### Search for the biaxial strain in the (001) plane that gives Sr2HfTiO6 (Amm2) a target minimum direct gap

The question is at which biaxial strain in the (001) plane the minimum direct gap of Sr2HfTiO6 (Amm2) reaches 2.85 eV, within 0.01 eV. Calculations with LDA in SIESTA 5.4.2 answer it. Structures were not relaxed in this step. They had been relaxed beforehand with r2SCAN. Calculations can be performed at -1.5, 0, +1.5 and +3 % and at no other setting.

The first setting is 0 %. It yields 3.04 eV. The value is too high. A single run cannot show the direction. So a second run is made at +3 %, giving 2.85 eV. This value is within the tolerance around the target of 2.85 eV. The search is complete after two runs.